Which biaxial strain in the (001) plane gives ScInN2 (P-4m2) an in-plane stress of 1.20 GPa? The tolerance is 0.10 GPa. Runs with PET-MAD-S 1.6 in UPET settle this. Runs are available only at the following settings: -1, -0.5, +0.5 and +1 %.

The first run, at -1 %, gives -1.38 GPa.

The value so far is too low. It is known that more stretching needs more tensile stress. The next setting is chosen on the side this points to. That setting is +0.5 %. It gives 0.64 GPa.

Drawing a straight line through the last two results gives about +0.92 %. The closest setting available is +1 %. It yields 1.24 GPa.

The tolerance is met. The search is complete after three runs.

All runs described above appear in the following table. They are given in the order of execution.

| strain (%) | in-plane stress (GPa) |
|---|---|
| -1 | -1.38 |
| 0.5 | 0.64 |
| 1 | 1.24 |